# Target surface energy in films that contain indium: a candidate search

Which of 13 films that contain indium has a surface energy of 0.746 J/m², within 0.050 J/m²? This was determined by calculating the surface energy of one candidate at a time in UPET with PET-OMat-S+D3(BJ).

From earlier calculations, mean nearest-neighbour distance is available for every candidate and is given in the table below.

| candidate | crystal structure | film | mean nearest-neighbour distance (Å) |
|---|---|---|---|
| AlInAsP(11-20) | R3m | 4.0 Å | 2.40 |
| In4Se3(110) | Pnnm | 9.3 Å | 2.74 |
| ScAlIn2N4(010) | Cm | 5.2 Å | 1.96 |
| AlGaInSb3(010) | Imm2 | 8.9 Å | 2.70 |
| InCuSe2(110) | I-42d | 8.3 Å | 2.42 |
| InAs(110) | zinc blende | 12.9 Å | 2.64 |
| AlIn3P4(11-20) | P3m1 | 4.1 Å | 2.44 |
| Sc2Al3InN6(10-10) | P31m | 9.8 Å | 1.92 |
| Al2In3SbP4(010) | Cm | 4.1 Å | 2.43 |
| AlInSe3(10-10) | R32 | 7.8 Å | 2.46 |
| Al3InAs4(010) | Cm | 4.1 Å | 2.44 |
| AlGaInP3(010) | Cm | 6.0 Å | 2.37 |
| AlInP2(010) | Pmc2_1 | 6.9 Å | 2.42 |

Since earlier results for films that contain indium show that a lower surface energy is mostly found together with a larger mean nearest-neighbour distance, the candidates were chosen accordingly. A first calculation for AlGaInP3(010) yields 1.016 J/m². This is too high, so a crystal with a larger mean nearest-neighbour distance is taken next: AlIn3P4(11-20), with a mean nearest-neighbour distance of 2.44 Å. It gives 0.698 J/m². This crystal is thus the one that was sought, found after two runs.